The question here is at which biaxial strain in the (110) plane the volume per atom of Cs2YAgF6 (Fm-3m) reaches 21.28 Å³, within 0.04 Å³. Calculations with PBE in the unnamed plane-wave code answer it. One thing to be aware of is that the setting cannot be varied freely. Runs are possible at 0, +1.5, +3 and +4.5 % and at no other values.

At 0 %, the starting point, the result is 20.69 Å³.

The current result is too low, and stretching a crystal usually gives it more volume. Putting those two together, the next setting to try was +3 %. It gave 21.25 Å³. That is close enough to 21.28 Å³, so no further runs were needed.